For Zr3Hf2O10 (R-3m), we look for the pressure that brings the mean nearest-neighbour distance to 2.1728 Å, within 0.0008 Å. Each run uses PBEsol in VASP 6.6.1. The settings we can actually compute are 0, 2, 4 and 6 GPa, and that is the full list.

The first run, at 6 GPa, gives 2.1623 Å. Right now we are too low. Here the physics helps: pressure usually brings the atoms closer together. That points us to 2 GPa, which gives 2.1724 Å. That is within the tolerance, so we stop here after two runs.